## Which pressure gives Co2NiPtSi4 (Pm) the lattice parameter b we want?

For Co2NiPtSi4 (Pm), which pressure gives a lattice parameter b of 3.295 Å, within 0.002 Å? I find out by running PBEsol calculations in VASP. For this exercise, runs are possible at 0, 1.5, 3, 4.5 and 6 GPa only.

At 1.5 GPa, the first result is 3.301 Å. The value so far is too high. Since pressure usually shortens the lattice parameters, I know which side to search on, and I try 3 GPa next. It gives 3.290 Å. The search ends without a match. The target of 3.295 Å lies between the results for 1.5 GPa and 3 GPa, which are neighbours, yet both miss the tolerance. I report 3 GPa as the closest, with 3.290 Å. Interpolating linearly between the two gives about 2.3 GPa.